### A search among films that contain titanium for a given density of states near the Fermi level

A density of states near the Fermi level of 0.35 states/eV per atom, within 0.02 states/eV per atom, is sought among 11 films that contain titanium, calculating the candidates one by one with PBE in VASP.

The mean nearest-neighbour distance of each candidate, known from earlier calculations, is listed below.

\begin{tabular}{lrrr}
\hline
candidate & crystal structure & film & mean nearest-neighbour distance (Å) \\
\hline
TiMoCS(11-20) & P-6m2 & 6.4 Å & 2.130 \\
TiRu(110) & CsCl type & 13.1 Å & 2.617 \\
HfTiN2(010) & Pmmn & 6.6 Å & 2.128 \\
TiNi4Si2Ge(001) & – & 12 Å, Ti at the surface & 2.314 \\
TiMoSi4(110) & F222 & 8.2 Å & 2.490 \\
TiTa2Si4Ge2(001) & C222 & 6.7 Å & 2.594 \\
Ti5C2N3(010) & Immm & 6.4 Å & 2.081 \\
Hf2TiN3(10-10) & P-3m1 & 8.2 Å & 2.086 \\
HfTi2N3(110) & – & 9 Å, Hf at the surface & 2.104 \\
Ti2Zn(110) & I4/mmm & 10.6 Å & 2.723 \\
LiTiO2(110) & P4/mmm & 4.2 Å & 1.988 \\
\hline
\end{tabular}

Among films that contain titanium, a larger mean nearest-neighbour distance has mostly come with a higher density of states near the Fermi level in earlier results, which guides the selection.

1. For TiMoCS(11-20), the first candidate, the density of states near the Fermi level comes out as 0.61 states/eV per atom.
2. Since the result lies above the target, the next candidate should have a smaller mean nearest-neighbour distance. The choice is LiTiO2(110) (1.988 Å), giving 0.36 states/eV per atom.

The crystal sought is thus found, its value meeting the target of 0.35 states/eV per atom within the tolerance.